# Finding the biaxial strain in the (100) plane that gives Al5Ga3N8 (P-4) a target mean nearest-neighbour distance

The mean nearest-neighbour distance of Al5Ga3N8 (P-4) should come to 1.908 Å, within 0.001 Å. Runs with PBE in VASP search for the biaxial strain in the (100) plane that gives it. We can run at -3.6, -2.4, -1.2 and 0 % only.

A first run at 0 % yields 1.916 Å.

Stretching a crystal usually moves its atoms apart. With the current value too high, the next setting is -2.4 %, which yields 1.901 Å.

From the last two runs, a straight line points to about -1.3 %. Running at the nearest setting, -1.2 %, gives 1.908 Å.

This is within tolerance of the target, so the search ends.